For GaN (wurtzite), the pressure that gives a basal-plane phonon-limited electron mobility at 300 K of 1560.4 cm²/(V s), within 7.0 cm²/(V s), is sought here with PBEsol in Quantum ESPRESSO 7.5. Mobilities combine HSE06 bands (VASP) with GGA electron–phonon couplings (Quantum ESPRESSO). The accessible settings are limited to 0, 1.5, 3, 4.5 and 6 GPa, and no intermediate values can be run.

At 0 GPa, the first run gives 1675.8 cm²/(V s). With the first run at the end of the available range and its result too high, all remaining candidates lie on one side. 3 GPa is tried next and gives 1591.2 cm²/(V s).

The last two runs, joined by a straight line, put the target near 4.1 GPa. 4.5 GPa is the closest available setting and gives 1559.9 cm²/(V s). Here the result falls within the tolerance, which concludes the search.